Using AM05 in Quantum ESPRESSO, we calculate the volume per atom of 14 crystals that contain strontium one at a time until one comes to 20.17 Å³, within 0.30 Å³.

We already have the mean atomic mass for all candidates. These values are listed here.

\begin{tabular}{lrr}
\hline
candidate & structure & mean atomic mass (u) \\
\hline
SrO & P6\_3/mmc & 51.8 \\
SrCa & P4/mmm & 63.8 \\
SrPbO3 & Imma & 68.6 \\
SrMgMoPbO6 & I-4 & 51.1 \\
SrTiO3 & cubic perovskite & 36.7 \\
Sr2MgMoO6 & I4/m & 39.1 \\
SrF2 & fluorite & 41.9 \\
SrO & rock salt & 51.8 \\
Sr2VReO6 & Fm-3m & 50.8 \\
Sr2VReS6 & Fm-3m & 60.5 \\
SrCuSeF & P4/nmm & 62.3 \\
BaSrTi2O6 & Fm-3m & 41.7 \\
SrHF & half-Heusler & 35.9 \\
KSrCO3F & P-6m2 & 29.4 \\
\hline
\end{tabular}

We choose with a rule drawn from earlier results for crystals that contain strontium: a higher mean atomic mass mostly means a larger volume per atom. The first candidate is SrMgMoPbO6, with a volume per atom of 12.41 Å³. The value is below the target, so we turn to a crystal with a higher mean atomic mass. For Sr2VReS6, at 60.5 u, the result is 20.10 Å³. This is the crystal we were looking for, and the search ends here.